Finding the pressure that gives TiNiSi4 (P2/c) its wanted volume per atom

For TiNiSi4 (P2/c), we search for the pressure that brings the volume per atom to 12.62 Å³, within 0.05 Å³. Each run uses MACE-MPA-0 in MACE 0.3.16. The available runs use 0, 2.5, 5 and 10 GPa, and nothing lies in between.

We start at 0 GPa and obtain 13.30 Å³. So far the value is too high. We know that pressure lowers the volume per atom. This points to 5 GPa as the next setting, and it yields 12.59 Å³. The search ends after two runs, at 5 GPa, where the value of 12.59 Å³ meets the target of 12.62 Å³. If we interpolate between the runs, we expect exactly 12.62 Å³ at about 4.79 GPa.